# Selecting a crystal with a target minimum direct gap from crystals that contain nitrogen

Calculations with PBE+D3(BJ) in Quantum ESPRESSO 7.5 are used to search 17 crystals that contain nitrogen for one whose minimum direct gap comes to 1.7 eV, allowing a deviation of 0.1 eV, with one candidate calculated at a time. Before these calculations were carried out, the crystal structures had been relaxed with a different method, PBE. The search can draw on the mean atomic mass, known for every candidate and set out in the table below.

```
candidate    structure  mean atomic mass (u)
Al3BN4           P-43m                    18
ZnSiN2          Pna2_1                    30
Ga3InN4             Pm                    48
Ge3N4            Fd-3m                    39
Li3NO4            Pnma                    12
CsLaNF             R3m                    76
KNO3               R3m                    20
Si3Ge3N8            Pm                    30
GaN           wurtzite                    42
Ge3N4             P31c                    39
AlGa2N3             Cc                    35
Ge3N4           P6_3/m                    39
AlB2N3           I-4m2                    15
AlN        zinc blende                    20
Sn3N4             P31c                    59
AlN           wurtzite                    20
Ga2InN3             Cm                    49
```

Among crystals that contain nitrogen, a higher mean atomic mass has mostly gone together with a smaller minimum direct gap in earlier results, which provides a guide for the search.

1. For the first candidate, Li3NO4, the result is 5.4 eV.
2. Since this is too high, a crystal with a higher mean atomic mass is taken next: Sn3N4, with a mean atomic mass of 59 u, which gives 0.2 eV.
3. This falls short of the target, and the search therefore turns to a crystal with a lower mean atomic mass, namely Ge3N4 (Fd-3m) (39 u). Its result is 1.9 eV.
4. From a straight line through the last two results, the target should correspond to a mean atomic mass of roughly 41 u, and the nearest remaining candidate, GaN with 42 u, gives 1.7 eV.

It follows that this is the crystal being looked for, found after four runs.